**Biaxial strain in the (0001) plane required for a target mean nearest-neighbour distance in AlBiO3 (R3c)**

For AlBiO3 (R3c), the biaxial strain in the (0001) plane that gives a mean nearest-neighbour distance of 1.985 Å within 0.002 Å is determined with PBEsol, using ABINIT 10.8.3. Runs are possible only at the following settings: -2, -1, 0, +1 and +2 %.

The search is started at 0 %, where 1.977 Å is obtained. The value obtained so far is too low. Since stretching a crystal usually moves its atoms apart, +2 % was run next, and 1.994 Å was obtained. By linear estimate, the target should be reached at about +0.9 %. The next run is therefore made at +1 %, which gives 1.986 Å. The tolerance is met, and the search is concluded after three runs.